Find the strain along [010] under uniaxial stress at which Ta3WMo2 (Amm2) has a density of 15.555 g/cm³, within 0.005 g/cm³. The runs use PBEsol in the unnamed code. The search is restricted to -2.25, -1.5, -0.75 and 0 %, since no other settings can be run.

We begin at 0 % and obtain 15.484 g/cm³. With the value too low and given that stretching a crystal usually lowers its density, the search moves to -0.75 %. Result: 15.523 g/cm³. By a straight line through the last two runs, the target lies at about -1.37 %. Running -1.5 %, the closest available, yields 15.557 g/cm³. This matches 15.555 g/cm³ within the tolerance, which ends the search.